We want the density of KNbO3 (cubic perovskite) to come to 4.41 g/cm³, give or take 0.01 g/cm³, and we look for the biaxial strain in the (001) plane that does this. Each run is a CHGNet 0.3.0 calculation in the chgnet package. The available settings are -2, -1, 0, +1 and +2 %, and no others can be used for a run.

We begin with +2 %, which gives 4.34 g/cm³. So far the result is too low. We know that stretching a crystal usually lowers its density, and this tells us which side to move to. The next setting is +1 %, and it gives 4.41 g/cm³. This is close enough to 4.41 g/cm³, so the search is complete after two runs.